We want the volume per atom of CaPtB2O6 (R-3) to come to 10.676 Å³, give or take 0.009 Å³, by changing the biaxial strain in the (10-10) plane. Each run is a calculation with SCAN in VASP 6.6.1. Only the following settings are available for runs: 0, +0.5, +1 and +1.5 %.

A first calculation at +1.5 % yields 10.801 Å³. Here stretching a crystal usually gives it more volume. With the value so far too high, that places the next run at +1 %, and the result there is 10.738 Å³.

Drawing a straight line through the last two results, we expect the target near +0.51 %. We run at +0.5 %, the closest setting available, and obtain 10.677 Å³. That is within the tolerance, and the search is complete.